**Selecting among crystals that contain zinc by density**

Among 9 crystals that contain zinc, one is to be found whose density equals 5.33 g/cm³ within a tolerance of 0.10 g/cm³. The candidates are calculated one after another, with PET-OMat-S+D3(BJ) in UPET.

Values of mean atomic mass, already available for all candidates, are listed here.

```
candidate,mean atomic mass (u)
ZnCd5S6 (P31m),68.3
Zn2SiGeP4 (Pc),44.4
Zn3Cd3Te5S (P3m1),100.3
ZnCdO2 (Cm),52.4
ZnHg3Se4 (Cm),122.9
Zn2BeHgTe4 (Pmm2),106.3
Na2ZnSi2O6 (Fdd2),24.0
ZnCd6S7 (I-4m2),68.9
Zn2Cd2SeS3 (Fmm2),66.3
```

Earlier results for crystals that contain zinc show a tendency for a higher mean atomic mass to go with a higher density, and this tendency guides the search. The search is begun with Zn2SiGeP4, for which 3.84 g/cm³ is obtained. The value lies below the target. A candidate with a higher mean atomic mass is therefore needed, and ZnCd6S7, with 68.9 u, is calculated, giving 4.71 g/cm³. As the result is too low, Zn3Cd3Te5S is taken next, its mean atomic mass of 100.3 u being higher. The calculation gives 5.60 g/cm³. On the basis of the results obtained and the rule used to guide the search, the required crystal is expected to have a mean atomic mass between 68.9 u and 100.3 u. None of the candidates not yet calculated falls within this interval. The closest value found is that of Zn3Cd3Te5S, 5.60 g/cm³, and the search is therefore ended after three runs.